Among 12 crystals of space group P-4m2, the aim is to find one with a Debye temperature of 142.6 K, within 9.0 K. The Debye temperature is calculated with vdW-DF-cx in SIESTA, one candidate at a time.

Previous calculations have determined the mean nearest-neighbour distance of all candidates. The table gives these results.

```
candidate   mean nearest-neighbour distance (Å)
Al2SbAs                                    2.55
HfSnC2                                     2.18
Al3CuP2Se2                                 2.40
GaAgTe2                                    2.70
AlTlSb2                                    2.75
SiSnC2                                     2.00
GeSnPb2                                    2.83
GaTlSb2                                    2.76
In2AsP                                     2.61
AgGaS2                                     2.37
HfSiC2                                     2.00
Si3Sn                                      2.46
```

Among crystals of space group P-4m2, a larger mean nearest-neighbour distance mostly goes with a smaller value of the Debye temperature, according to earlier results. The search uses this relation. For the first candidate, GaTlSb2, the Debye temperature is 169.8 K. The target lies below this value. The next crystal should have a larger mean nearest-neighbour distance, and GeSnPb2, at 2.83 Å, is chosen. Its result is 146.4 K. This crystal is therefore the one sought, and the search ends.